### Selection among crystals of space group R3m that contain tellurium by Grüneisen parameter

Objective: identify which of 12 crystals of space group R3m that contain tellurium has a Grüneisen parameter of 0.360, within 0.050. The Grüneisen parameter is calculated with PBEsol in VASP, one candidate at a time.

Known shear moduli of the candidates, from earlier calculations, are as follows.

| candidate | shear modulus (GPa) |
|---|---|
| MgTe | 11.4 |
| GePbTeSe | 27.8 |
| MgPbTeSe | 26.3 |
| ZnHgTeS | 20.4 |
| ZnCdTe2 | 17.8 |
| Cd2TeSe | 14.5 |
| CdHgTeSe | 14.1 |
| Zn2TeSe | 25.7 |
| MgZnTe2 | 16.1 |
| Zn2TeS | 27.2 |
| SnTe | 30.7 |
| Hg2TeSe | 13.8 |

Earlier results for crystals of space group R3m that contain tellurium show that a higher shear modulus mostly goes with a larger Grüneisen parameter. This guides the choice among crystals of space group R3m that contain tellurium. The first candidate is GePbTeSe, with a Grüneisen parameter of 1.328. The result is above the target, so the next candidate has a lower shear modulus: Cd2TeSe, at 14.5 GPa. It gives 0.580. The last value is too high. Moving to a lower shear modulus, the next candidate is MgTe, with 11.4 GPa. It gives 0.386. This crystal meets the target of 0.360 within tolerance. The search ends after three runs.